This section searches 12 crystals of space group Pm-3m for a transverse speed of sound of 2.851 km/s within 0.100 km/s. Each candidate is calculated in turn with PBEsol in VASP 6.6.1.

The table below lists the known mean atomic mass of every candidate.

```
candidate  mean atomic mass (u)
CaB6                       15.0
Mg4Te3S                    64.0
Sr3PbS4                    74.8
Rb3KI4                    100.4
CaPb3Se4                  122.2
Cs3NaCl4                   70.4
Rb4Br3F                    75.1
Ca4S3O                     34.1
SrPb3Se4                  128.1
Cs4H3F                     69.2
MgPb3Se4                  120.2
Rb3KF4                     46.4
```

Earlier results for crystals of space group Pm-3m show that those with a higher mean atomic mass mostly have a lower transverse speed of sound. This guides the choice of candidates.

The first candidate is MgPb3Se4, and its transverse speed of sound comes out as 2.045 km/s.

We continue with Rb3KI4, whose mean atomic mass is lower at 100.4 u, because the last result is too low. This yields 1.243 km/s.

For Rb3KI4, the result departs from the target despite the rule of thumb. The mean atomic mass alone does not determine the outcome. To bring the result up, we take a crystal with a lower mean atomic mass, namely Mg4Te3S at 64.0 u. Its result is 2.839 km/s.

This crystal meets the target of 2.851 km/s, and the search stops.